**A target density among crystals of space group Fm-3m**

The task is to pick from 12 crystals of space group Fm-3m the one whose density is 4.22 g/cm³, to within 0.10 g/cm³. Each candidate in turn is calculated with MACE-MPA-0, using MACE. The mean atomic mass is already known for each candidate.

| candidate | mean atomic mass (u) |
|---|---|
| Sr2CuSbO6 | 46 |
| K2NbRuO6 | 37 |
| Fe2Co21B6 | 49 |
| SrCa2IrO6 | 46 |
| BaCaTi2O6 | 37 |
| Sr2HfTiO6 | 50 |
| K2NbVO6 | 32 |
| LaYAl2O6 | 38 |
| ZrCoF6 | 33 |
| ScTaPb2Se6 | 111 |
| BaTi2PbO6 | 54 |
| Mg2FeH6 | 12 |

Earlier results on crystals of space group Fm-3m show mean atomic mass and density rising together in most cases. So a higher mean atomic mass points to a higher density.

Fe2Co21B6 is tried first. Its density is 8.26 g/cm³. The value is too high. Next comes Mg2FeH6, whose mean atomic mass is lower, at 12 u. It gives 2.83 g/cm³. A linear estimate from the last two points gives a mean atomic mass of about 21 u. Of those left, K2NbVO6 comes nearest, with 32 u. It gives 4.27 g/cm³. This crystal fits. No further candidate is needed.